### Choosing the biaxial strain in the (001) plane at which SnPb2SeS2 (I4/mmm) attains a required volume per atom

We want the biaxial strain in the (001) plane at which SnPb2SeS2 (I4/mmm) has a volume per atom of 25.470 Å³, within 0.050 Å³. To find it, runs are made with LDA in CP2K. A run may be requested at -0.75, 0, +0.75 and +1.5 %, but not at any other setting.

Starting at +0.75 %, we obtain 25.130 Å³.

As things stand the result is too low. We know that stretching a crystal usually gives it more volume, and this points towards +1.5 %. That setting gives 25.470 Å³.

This is within the tolerance of the target, and the search is complete.